**The biaxial strain in the (001) plane at which AlGaSbAs (Pmm2) reaches a given mean nearest-neighbour distance**

Target: a mean nearest-neighbour distance of 2.506 Å for AlGaSbAs (Pmm2), within 0.001 Å. Variable: biaxial strain in the (001) plane. Method: r2SCAN in VASP 6.6.1. The calculations can be done at -2.4, -1.6, -0.8 and 0 % and at no other setting.

At 0 %, the first run gives 2.529 Å.

Because stretching a crystal usually moves its atoms apart and the current value is too high, the next setting to try is -1.6 %. This yields 2.514 Å.

The last two runs define a straight line. It hits the target near -2.45 %. The run at -2.4 %, the nearest setting, gives 2.506 Å.

This lies within the tolerance. The search ends.